Finding a suitable band gap among crystals that contain manganese

The question addressed here is which of 10 crystals that contain manganese reaches a band gap of 2.74 eV, allowing a deviation of 0.20 eV. Candidates were calculated singly with HSE06 in VASP 6.6.1. The geometries were taken from an earlier relaxation performed with PBE.

The mean atomic mass is available for all candidates and is tabulated here.

| candidate | mean atomic mass (u) |
|---|---|
| LiMnAsO4 (Pnma) | 28.69 |
| Mn3IrP (P-4m2) | 77.60 |
| LiMn2InTe4 (I-42m) | 92.75 |
| ScMn2BiO6 (R3) | 45.98 |
| Mn3SnO (P-4m2) | 59.90 |
| TiMnO3 (R3c) | 30.16 |
| Mn6Cd2CN (P4/mmm) | 58.05 |
| Ba3CaMn4O12 (P-3m1) | 43.19 |
| LiMnPO4 (Pnma) | 22.41 |
| LiMnF3 (Pccn) | 23.77 |

For crystals that contain manganese, earlier results indicate that the band gap is mostly smaller where the mean atomic mass is higher. The choice of candidates follows this tendency. The value obtained for Mn6Cd2CN, the starting candidate, is 0.00 eV. To raise the result, a candidate with a lower mean atomic mass is needed. LiMnPO4, at 22.41 u, gives 4.79 eV. Linear estimate from the last two results: a mean atomic mass of about 37.66 u. The closest remaining candidate is Ba3CaMn4O12, at 43.19 u. It gives 2.17 eV. As the result falls short of the target, the search moves to a lower mean atomic mass. The next candidate, TiMnO3 (30.16 u), yields 2.68 eV. Since the value is within the tolerance, this crystal is identified as the one sought, and no further candidates need to be examined.